**Search among films with (11-20) faces for a target surface energy**

This search looked for a surface energy of 0.6 J/m², within 0.1 J/m², among 9 films with (11-20) faces. The surface energy was computed candidate by candidate with r2SCAN+rVV10 in the unnamed plane-wave code. For reference, the candidates' mean nearest-neighbour distances from earlier calculations were as follows.

| candidate | crystal structure | film | mean nearest-neighbour distance (Å) |
|---|---|---|---|
| MgZn2Te3(11-20) | P3m1 | 4.4 Å | 2.5915 |
| BaNiF6(11-20) | R-3m | 7.3 Å | 1.8910 |
| CaClF(11-20) | P6_3/mmc | 3.9 Å | 2.3708 |
| RbPb2AsBr2(11-20) | P-6m2 | 6.4 Å | 3.0280 |
| CoPtSi4(11-20) | R-3m | 5.8 Å | 2.2902 |
| Pb5Te3Se2(11-20) | R-3m | 4.5 Å | 2.9262 |
| Co2NiSi6(11-20) | P-3m1 | 7.5 Å | 2.2888 |
| Cs2TiBr3Cl3(11-20) | R3m | 14.8 Å | 2.6751 |
| LiTaO3(11-20) | R3c | 10.4 Å | 1.8872 |

Earlier results for films with (11-20) faces showed that those with a larger mean nearest-neighbour distance mostly had a lower surface energy. This trend guided the choice of candidates.

Candidate 1, LiTaO3(11-20), gave a surface energy of 1.6 J/m². Too high. A larger mean nearest-neighbour distance was sought, and CaClF(11-20), at 2.3708 Å, gave 0.5 J/m². The match was found here, after two runs.